# Screening crystals that contain nitrogen for a given density

Which of 12 crystals that contain nitrogen has a density of 5.422 g/cm³, within 0.300 g/cm³? We answer this by calculating the density of one candidate after another with SevenNet-0 in SevenNet.

For each candidate, the mean atomic mass is available in advance, as listed below.

```
candidate,structure,mean atomic mass (u)
YAl3N4,Pm-3m,28.2
ZrHfVN3,P3m1,60.4
Ga2In3As3N2,R3m,73.7
Ga4N3F3,Cm,37.8
ZrPbN2,R-3m,81.6
ZrHf3Mo2N6,R3,75.2
Sc2InBN4,Cm,33.9
Zr5C2N3,C2/m,52.2
Zr2Hf3N5,C2/m,78.8
Zr4Hf2CN5,P3m1,67.0
La4N2O3,P-6m2,70.2
HfCrW2N2,P4mm,104.4
```

For crystals that contain nitrogen, earlier results indicate that the density is mostly higher where the mean atomic mass is higher. This trend guides the search.

For ZrHfVN3, the first candidate, the density comes out as 9.299 g/cm³.

The value is too high. We therefore turn to Ga4N3F3, whose mean atomic mass is lower at 37.8 u, and obtain 5.393 g/cm³.

This crystal meets the target, and no further candidates are examined.